Which of 9 crystals of space group Im-3m has a volume per atom of 11.7 Å³, within 1.0 Å³? The volume per atom is calculated for one candidate at a time, with r2SCAN in VASP.

For each candidate, the known mean atomic mass is shown in the table.

```
candidate   mean atomic mass (u)
V3Rh12Sb                   94.34
Cs3RbAu4                  159.01
Cs3KAu4                   153.21
K4MgNi3F12                 29.24
Ir3Ge7                    108.51
TeS3                       55.95
Al4Ni3Rh                   48.36
Zn7Pt3                    104.29
Mg4AgAu3                   99.50
```

Earlier results for crystals of space group Im-3m show a trend. Those with a higher mean atomic mass mostly have a larger volume per atom. We use this to guide the choice.

The search begins with Cs3RbAu4. Its volume per atom is 38.1 Å³. The result is above the target. The next choice is Al4Ni3Rh, with a lower mean atomic mass of 48.36 u. It gives 12.2 Å³. This crystal meets the target. The search took two runs.